Finding a target bulk modulus among crystals of the Cu3Au type

This search looks for a crystal with a bulk modulus of 253 GPa, within 8 GPa, among 12 crystals of the Cu3Au type. Each candidate in turn gets a PET-OMat-S calculation in UPET 0.3.1. Earlier calculations give the mean nearest-neighbour distance of each candidate, as listed below.

```
candidate  mean nearest-neighbour distance (Å)
NbRu3                                    2.758
FeAu3                                    2.877
Li3Sc                                    3.110
CuPt3                                    2.751
Cu3Pt                                    2.628
Fe3Pt                                    2.643
AgRu3                                    2.745
ZnAu3                                    2.896
NiAg3                                    2.826
AgMo3                                    2.823
YTl3                                     3.380
Co3W                                     2.539
```

For crystals of the Cu3Au type, earlier results indicate that the mean nearest-neighbour distance and the bulk modulus mostly move in opposite directions. The search therefore picks candidates by their mean nearest-neighbour distance.

A calculation on FeAu3 opens the search and returns 131 GPa. The result lies below the target. We move to a smaller mean nearest-neighbour distance and take Co3W (2.539 Å), which yields 255 GPa. This crystal is the one the search looks for, so the search ends here.